Objective: identify which of 11 crystals of the NiAs type that contain sulfur has a lattice parameter c of 6.156 Å, within 0.060 Å. The lattice parameter c is calculated for one candidate at a time with PBE in VASP 6.6.1.

Candidates and their known mean atomic mass:

```
candidate  mean atomic mass (u)
ErS                       99.66
LuS                      103.52
PdS                       69.24
CuS                       47.80
TiS                       39.96
VS                        41.50
ZrS                       61.64
NiS                       45.38
GeS                       52.34
CdS                       72.23
MgS                       28.18
```

The choice is guided by earlier results for crystals of the NiAs type that contain sulfur: in these, the lattice parameter c is mostly larger where the mean atomic mass is higher.

The search begins with ErS, which gives 6.779 Å.

To lower the result, CdS is chosen, whose mean atomic mass is lower (72.23 u). Its value is 6.483 Å.

Linear estimate: target at mean atomic mass ≈ 41.93 u. Nearest remaining candidate: VS, mean atomic mass 41.50 u. Result: 6.120 Å.

The value lies within the tolerance around the target of 6.156 Å, so this crystal is the one sought.